Search over pressure for Al2Sn (Immm): the mean nearest-neighbour distance should come to 2.894 Å within 0.002 Å. Calculations: PET-OMAD-S, UPET. Runs are limited to 0, 1, 2, 3 and 4 GPa.

Initial setting 0 GPa gives 2.904 Å. So far the result is too high. Because pressure usually brings the atoms closer together, the search moves to 2 GPa. The result there is 2.886 Å. Drawing a straight line through the last two results gives about 1.1 GPa. 1 GPa is the nearest setting and yields 2.895 Å. That is near enough to 2.894 Å, so the search ends after three runs.